Solving for share of In replaced by Ag: the lattice parameter a of In2Au (antifluorite)

The task: find the share of In replaced by Ag at which In2Au (antifluorite) has a lattice parameter a of 6.527 Å, to within 0.002 Å. We compute with PBEsol in the unnamed code. Only 0, 3.12, 6.25 and 12.5 % are available as settings for the runs.

At 0 %, the first calculation yields 6.534 Å. We start at the end of the available settings, and the value comes out too high. The remaining settings all lie on one side, so we take 3.12 % next and find 6.527 Å. The result meets the target 6.527 Å within the tolerance, and we stop here after two runs.